## Finding the biaxial strain in the (001) plane that gives HfGeO4 (P-42_1m) a chosen maximum zone-centre phonon frequency without LO shift

We want to know at which biaxial strain in the (001) plane the maximum zone-centre phonon frequency without LO shift of HfGeO4 (P-42_1m) comes to 837.2 cm⁻¹, allowing a deviation of 3.0 cm⁻¹. Calculations with PBEsol in VASP 6.6.1 give the answer. Keep in mind that the settings are fixed in advance. Only -1.2, 0, +1.2 and +2.4 % can be used.

The search begins with a run at +1.2 %, which gives 789.2 cm⁻¹. The value is below the target. With only one run, the direction is not yet known, so we try -1.2 % next, which gives 836.1 cm⁻¹. This is within the tolerance, so the search ends after two runs.